A screen of crystals of space group C2/m by density

Which of 13 crystals of space group C2/m has a density of 15.0 g/cm³, within 0.4 g/cm³? The density was calculated for one candidate at a time with MACE-MPA-0 in MACE. The table below lists the mean atomic mass of each candidate, which is already known.

\begin{tabular}{lr}
\hline
candidate & mean atomic mass (u) \\
\hline
Si2Pb & 87.79 \\
Sr2TaAlO6 & 47.92 \\
Zr2Si3GeN8 & 32.24 \\
ZnSiO3 & 28.29 \\
Zn2NiPt3 & 129.12 \\
NbWGe4 & 94.54 \\
Al6Cu & 32.21 \\
ZrTiO4 & 33.85 \\
Ti2Co3PtIr2 & 106.51 \\
Nb2Mo4N3 & 67.96 \\
Ni8PtRu3 & 80.65 \\
Sc3AlGa2N6 & 32.11 \\
Co3Pt2Si10 & 56.52 \\
\hline
\end{tabular}

In earlier results for crystals of space group C2/m, crystals with a higher mean atomic mass have mostly shown a higher density. This observation is used to choose among the candidates. The value obtained for Ni8PtRu3, the starting candidate, is 11.0 g/cm³. To raise the result, a candidate with a higher mean atomic mass is needed. Zn2NiPt3, at 129.12 u, gives 15.1 g/cm³. This is the crystal that was looked for, and the search concludes after two runs.